Calculations with PET-OMat-S in UPET are used to find which of 12 crystals of space group P3m1 that contain nitrogen has an elastic constant C11 of 287.2 GPa. Candidates are taken one by one, and a deviation of up to 10.0 GPa is accepted.

Earlier calculations give the formation energy for each candidate, as listed below.

| candidate | formation energy (eV/atom) |
|---|---|
| LaScGaN3 | -0.96 |
| EuSiN2 | -0.67 |
| HfPbSbN | -0.52 |
| TiTa2CrN4 | -0.86 |
| GaIn2Sb2N | 0.18 |
| Al2B2PN3 | -0.80 |
| AlSbPN | -0.01 |
| ScInPN | -0.67 |
| Al3GaB2N6 | -0.93 |
| TaNbN | -0.82 |
| ZrNb4AlN6 | -1.09 |
| Zr2WMo3N6 | -0.70 |

The search relies on a trend seen in earlier results for crystals of space group P3m1 that contain nitrogen. Those with a higher formation energy mostly have a lower elastic constant C11.

The first calculation, for ZrNb4AlN6, gives 381.1 GPa.

Since the value is too high, TaNbN is chosen next for its higher formation energy, -0.82 eV/atom. It gives 360.9 GPa.

A linear estimate through the last two points gives a formation energy of about 0.17 eV/atom. The nearest candidate still untried is GaIn2Sb2N, at 0.18 eV/atom, and it gives 64.5 GPa.

A straight line through the last two results reaches the target at a formation energy near -0.57 eV/atom. Next is HfPbSbN, closest at -0.52 eV/atom, which gives 113.7 GPa.

That is too low, so the next candidate has a lower formation energy: Al2B2PN3, with -0.80 eV/atom. It gives 290.7 GPa.

This is the crystal the search was aiming for.